Among 11 crystals of space group I-4, one was sought with a longitudinal speed of sound of 6.557 km/s, within 0.100 km/s. The PBEsol calculations, run in GPAW 26.7.0, took one candidate at a time.

The table below shows the mean nearest-neighbour distance for every candidate, taken from earlier calculations.

```
candidate	mean nearest-neighbour distance (Å)
GaCuHg2Se4	2.46
GaCuHg2Te4	2.62
LiZnPTe4	2.53
AlGa4As5	2.46
GaAuHg2Te4	2.70
ZnInCdCuS4	2.35
MgCdSi2As4	2.43
GaCuHg2S4	2.35
BaSrHfTiO6	2.13
CaIn2Te4	2.84
CaMgInAgSe4	2.61
```

The choice of candidates drew on a pattern seen earlier in crystals of space group I-4: where the mean nearest-neighbour distance was larger, the longitudinal speed of sound was mostly lower. The first candidate was AlGa4As5, with a longitudinal speed of sound of 5.068 km/s. The result fell short, so a crystal with a smaller mean nearest-neighbour distance came next. BaSrHfTiO6, at 2.13 Å, gave 6.626 km/s. The match was close enough to 6.557 km/s, and the search among the crystals ended with this one.